The question addressed here is at which biaxial strain in the (001) plane the volume per atom of Rb2SbBr6 (Fm-3m) reaches 32.904 Å³, within 0.050 Å³. It is answered by PBEsol calculations in VASP. The available runs are restricted to -3, -2, -1 and 0 %, and no intermediate settings can be computed.

At 0 %, the first calculation yields 33.233 Å³. The current value is too high. It is known that stretching a crystal usually gives it more volume. The search therefore moves to −2 %, which yields 32.614 Å³.

A linear estimate from the last two runs gives about −1.1 %. Since −1 % is the nearest available setting, it is used next, yielding 32.921 Å³. The result is within the tolerance, so the search is complete after three runs.

The table below lists every run from the preceding description, ordered by time of execution.

| strain (%) | volume per atom (Å³) |
|---|---|
| 0 | 33.233 |
| −2 | 32.614 |
| −1 | 32.921 |